# Selecting a crystal from crystals of space group R3m by its longitudinal speed of sound

Here 9 crystals of space group R3m are screened for a longitudinal speed of sound of 4.2 km/s, within 0.1 km/s. The longitudinal speed of sound of each candidate is computed separately with rev-vdW-DF2 in CP2K. For each candidate, the mean nearest-neighbour distance is available from earlier calculations. The table that follows gives these values.

\begin{tabular}{lr}
\hline
candidate & mean nearest-neighbour distance (Å) \\
\hline
GeSe & 2.692 \\
GeSnS2 & 2.714 \\
GeS & 2.570 \\
ZnCd3Se3S & 2.504 \\
LiCSN & 1.485 \\
Hg2TeSe & 2.752 \\
Ge3C & 2.156 \\
GeSnTeSe & 2.888 \\
Ge4SeS3 & 2.576 \\
\hline
\end{tabular}

The choice of candidates rests on earlier results for crystals of space group R3m. In these, the longitudinal speed of sound is mostly lower where the mean nearest-neighbour distance is larger. The search starts with GeSnS2, which gives 3.9 km/s. A result that is too low calls for a smaller mean nearest-neighbour distance. The candidate GeS has 2.570 Å. It yields 4.5 km/s. A straight line through the last two results puts the target at a mean nearest-neighbour distance of about 2.642 Å. Of the crystals left, GeSe comes nearest (2.692 Å) and gives 3.7 km/s. A straight line through the last two points indicates a mean nearest-neighbour distance of about 2.616 Å, and Ge4SeS3, whose mean nearest-neighbour distance of 2.576 Å is the nearest among the rest, returns 4.2 km/s. The target was 4.2 km/s, and this result lies within the tolerance. This crystal is therefore the one that was sought.